Locating the biaxial strain in the (100) plane at which Si3GeO8 (C2/m) reached the desired minimum direct gap

In this section, the biaxial strain in the (100) plane was sought at which the minimum direct gap of Si3GeO8 (C2/m) reached 6.420 eV to within 0.030 eV. The runs were made with GLLB-SC in GPAW 26.7.0. The calculations started from structures that had already been relaxed with PBEsol. Calculations could be performed at -1, 0, +1 and +2 %, and at these settings alone.

Starting at +2 %, the calculation gave 5.979 eV.

The opening run sat at the limit of the available settings and fell short of the target. With every remaining setting lying on one side, 0 % followed and gave 6.405 eV. This lay within the tolerance of the target, and the search ended there after two runs.